The target is a band gap of 0.98 eV for CdS (zinc blende), with a tolerance of 0.01 eV. Runs with PBE in the unnamed code are made at different values of the pressure until it is met. Runs can be carried out at -2, -1, 0, 0.9, 2.1, 4.5, 9, 15, 22.5 and 30 GPa, and at no other setting.

The initial run is made at 0 GPa and gives 1.04 eV. The target lies below this value. A second run at 4.5 GPa is needed to see which way the value moves. It returns 1.20 eV. Drawing a straight line through the two latest points places the target near -1.69 GPa. The run is made at -2 GPa, the nearest available setting, and gives 0.95 eV. The last two runs define a straight line that meets the target at roughly -1.22 GPa. The setting -1 GPa lies closest to this. It gives 1.00 eV. A linear interpolation between the results for -2 GPa and -1 GPa reaches the target of 0.98 eV at about -1.40 GPa. That point lies between two available settings. Neither of them meets the tolerance. The closest result is 1.00 eV, for -1 GPa.

The table below lists all runs described above. They appear in the order in which they were made.

```
pressure (GPa)  band gap (eV)
0                        1.04
4.5                      1.20
-2                       0.95
-1                       1.00
```